## Band gap of Ba4SrZr5O15 (Cmmm) as a function of biaxial strain in the (001) plane

The task for Ba4SrZr5O15 (Cmmm) is to find the biaxial strain in the (001) plane that brings its band gap to 3.014 eV, within 0.009 eV, using PBE calculations in the unnamed plane-wave code. Only 0, +0.75, +1.5 and +2.25 % are available as settings for the runs.

Starting point 0 % yields 3.195 eV. With the starting run at the edge of the range and its value too high, all remaining candidates lie on one side. Result for +1.5 %: 3.073 eV.

The target should fall at about +2.23 %, going by a straight line through the last two runs. +2.25 % is the nearest available choice and gives 3.016 eV. That is within tolerance, so the search stops here.